We calculate the formation energy of 13 crystals that contain tin with r2SCAN+D3(BJ) in VASP, one candidate at a time, until one comes within 0.04 eV/atom of -0.66 eV/atom. We already have the mean atomic mass of all candidates. Here it is:

```
candidate  structure  mean atomic mass (u)
TaReSn2S8       P2/m                    72
SnH4N2F2        C2/m                    21
ZrHfSnS6        P3m1                    65
Sn4Se3S5          Pm                    73
ZnSnN2         P-6m2                    53
ZnSnO2        P2_1/m                    54
ZnCdSnO3        P4mm                    57
GeSn3Se8       P-3m1                    88
SnSeO           P3m1                    71
W3SnSe8         Imm2                   108
ZnSn2O3       P4/nmm                    58
SnO2       CdI2 type                    50
Sn3Se2S4        C2/m                    71
```

The search draws on a trend seen in earlier results for crystals that contain tin: a higher mean atomic mass mostly comes with a higher formation energy.

1. First up is SnO2. The calculation gives a formation energy of -1.71 eV/atom.
2. The result is below the target. Next is GeSn3Se8, whose mean atomic mass is higher at 88 u, and it comes out at -0.36 eV/atom.
3. A linear estimate from the last two results points to a mean atomic mass of roughly 80 u. We take Sn4Se3S5, at 73 u the nearest one left, and obtain -0.52 eV/atom.
4. Drawing a straight line through the two latest results, we expect the target near a mean atomic mass of 60 u. The closest remaining candidate is ZnSn2O3 (58 u), which gives -1.35 eV/atom.
5. Since we fell short, the next choice is TaReSn2S8, with a higher mean atomic mass of 72 u. Its result is -0.63 eV/atom.

This is the crystal we were looking for, and the search ends here.